For Ti4B3C (Pm), we search for the biaxial strain in the (001) plane that yields a density of 4.653 g/cm³, allowing a deviation of 0.008 g/cm³. Each trial is a calculation with PBE in VASP. Runs can be made at 0, +0.8, +1.6 and +2.4 %, but not at values in between or beyond these.

At 0 %, the initial run gives a value of 4.769 g/cm³. The result up to this point is too high. It is known that stretching a crystal usually lowers its density, so the setting has to be shifted accordingly, and with +0.8 % the calculation gives 4.712 g/cm³. The linear estimate based on the two most recent runs is about +1.63 %. Since +1.6 % is the nearest setting available, we calculate there and find 4.656 g/cm³. This meets the target of 4.653 g/cm³ within the tolerance, and so the search is finished.